Calculations with GFN1-xTB in tblite are used to find which of 17 crystals that contain germanium reaches a volume per atom of 25.101 Å³, within 0.500 Å³. We go through the candidates one by one.

Each candidate comes with a known mean atomic mass, as listed here.

```
candidate,structure,mean atomic mass (u)
Ge7Sn5,P3,91.83
Si2Ge5Sn2Pb,C2,86.39
SiGe2Sn,Fmm2,73.01
SiGe5Sn2,I-4,78.58
GeC,R-3m,42.32
Si5Ge3,Cmm2,44.79
Si3GeSn4,Cm,78.97
Si10GeSn,Cm,39.35
Si4GeSn3,Fmm2,67.64
TaSi5Ge6,C2,63.10
Si3Ge5SnPb,P1,77.33
Si4Ge2SnC,Cm,48.54
SiGe5Sn2,Aem2,78.58
Si3Ge7,R3m,59.27
SiGe6Sn,P3m1,72.82
Ge5C3,Amm2,49.90
Ge7Sn,R3,78.39
```

Among crystals that contain germanium, a higher mean atomic mass has mostly gone with a larger volume per atom in earlier results. This helps us decide which candidate to try. The search opens with SiGe5Sn2 (I-4), whose volume per atom turns out to be 25.614 Å³. We are above the target, so the next crystal should have a lower mean atomic mass. Si3Ge5SnPb fits, with 77.33 u, and gives 25.418 Å³. This is within the tolerance of the target, so this crystal is the one we were looking for.